### Screening crystals of space group Pmmm for a chosen maximum atomic spin moment

Goal: among 8 crystals of space group Pmmm, a crystal with a maximum atomic spin moment of 2.909 μB (within 0.070 μB). Each candidate was run singly with LDA in VASP 6.6.1. The crystal structures had been relaxed with PBE before these calculations.

The density of states near the Fermi level of each candidate was already known from earlier calculations:

| candidate | DOS within 0.2 eV of the Fermi level (states/eV per atom) |
|---|---|
| VMnB4 | 0.436 |
| Fe3Ni3Si2 | 0.764 |
| MnCoNiPd | 1.402 |
| HfVGa4 | 0.594 |
| MnNiPdPt | 1.084 |
| MnFeNiPd | 1.179 |
| FeCoPd2 | 1.128 |
| Fe2Co3Ni3 | 0.921 |

Earlier results for crystals of space group Pmmm showed that those with a higher density of states near the Fermi level mostly had a larger maximum atomic spin moment. This guided the choice of candidates.

1. The search began with Fe3Ni3Si2. Result: 2.012 μB.
2. Since the value was too low, the next candidate needed a higher density of states near the Fermi level. FeCoPd2, at 1.128 states/eV per atom, was run and gave 2.917 μB.

That matched the target of 2.909 μB within the tolerance, and the search among crystals stopped here.